### Searching among crystals that contain gallium for a given band gap

Our search covers 12 crystals that contain gallium. The target is a band gap of 2.9 eV with a tolerance of 0.1 eV. Each step is one calculation with WC in GPAW. The crystal structures were relaxed beforehand with PBEsol, a different method from the one used for these values. The mean atomic mass of every candidate is known beforehand and is shown below.

| candidate | mean atomic mass (u) |
|---|---|
| AlGa4BSb6 (Cm) | 87.27 |
| Ga2Te5 (I4/m) | 111.06 |
| AlGaAsN (P3m1) | 46.41 |
| Ga2InSb2As (I-4m2) | 95.45 |
| Ga2AsCl (Pmn2_1) | 62.45 |
| ScGaO3 (P6_3/mmc) | 32.54 |
| Al3GaB2As6 (P31m) | 51.82 |
| AlGaB2N4 (Cm) | 21.79 |
| YAl2GaN4 (Pm) | 33.58 |
| LiGaS2 (Pna2_1) | 35.20 |
| GaB3SbP3 (R3m) | 39.60 |
| Ga2AgAsSeS (C222_1) | 72.21 |

In earlier results for crystals that contain gallium, crystals with a higher mean atomic mass mostly show a smaller band gap. The choice of candidate follows this trend.

Our first calculation is for Ga2AgAsSeS. The band gap is 0.0 eV. We are below the target, so the next crystal should have a lower mean atomic mass. AlGaB2N4 fits, with 21.79 u, and gives 4.0 eV. From the last two points, a straight line gives a mean atomic mass of about 35.66 u for the target. We pick LiGaS2, whose mean atomic mass of 35.20 u is nearest, and obtain 3.1 eV. Following the straight line through the last two results leads to a mean atomic mass near 38.18 u. The best match left is GaB3SbP3, at 39.60 u. Its value is 0.0 eV. No crystal turned up this time. Taken together, the results and the search rule point to a mean atomic mass between 35.20 u and 39.60 u. Yet every candidate still untried lies outside that interval. So the search closes here, and the best result remains that of LiGaS2, with 3.1 eV.